Minimum optical phonon frequency of FePt (P4/mmm) as a function of biaxial strain in the (001) plane

For FePt (P4/mmm), the minimum optical phonon frequency depends on the biaxial strain in the (001) plane. This search finds the biaxial strain in the (001) plane that gives a minimum optical phonon frequency of 181.94 cm⁻¹, within 0.40 cm⁻¹. The calculations are done with MEAM in LAMMPS 22 Jul 2025. Runs are possible only at the following settings: 0, +0.5, +1 and +1.5 %.

A first calculation is made at 0 %. It returns 172.71 cm⁻¹. With +1 %, the second run gives 177.67 cm⁻¹. It is chosen because the first run, made at the end of the range, gave a value that is too low. Only one side of the range was left to search. Fitting a straight line to the last two runs gives an estimate of +1.86 %. The run is made at +1.5 %, the nearest available setting. The result is 181.69 cm⁻¹. The target of 181.94 cm⁻¹ is reached within the tolerance. The search stops after three runs.